### Finding the biaxial strain in the (001) plane that gives Al3Ga3SbAs5 (Cm) a wanted mean nearest-neighbour distance

For Al3Ga3SbAs5 (Cm) I look for the biaxial strain in the (001) plane that brings the mean nearest-neighbour distance to 2.483 Å within 0.001 Å. The runs are r2SCAN calculations done in VASP 6.6.1. Only the settings -1, 0, +1 and +2 % are open to calculation.

At 0 % the result is 2.468 Å. Because stretching a crystal usually moves its atoms apart, a value that is too low tells me which side to search. I choose +2 % and obtain 2.483 Å. This meets the target of 2.483 Å within the tolerance, so no further run is needed.